Finding the strain along [1-100] under uniaxial stress that gives Si3Sn (P3m1) a chosen band gap

Which strain along [1-100] under uniaxial stress gives Si3Sn (P3m1) a band gap of 0.335 eV, within 0.010 eV? To find out, we calculate the band gap with mBJ+SOC in VASP 6.6.1 at several settings. The atomic positions and cell shapes come from an earlier relaxation with r2SCAN. Only the settings 0, +1.2, +2.4 and +3.6 % are open to calculation, and no values in between can be tried.

The search opens with a run at 0 %, which gives 0.430 eV. An extreme setting was used first, and it produced a value above what we want. The search can only go one way from there. The next run, with +2.4 %, gives 0.336 eV. We have our answer: +2.4 %, giving 0.336 eV. It took two runs to get there.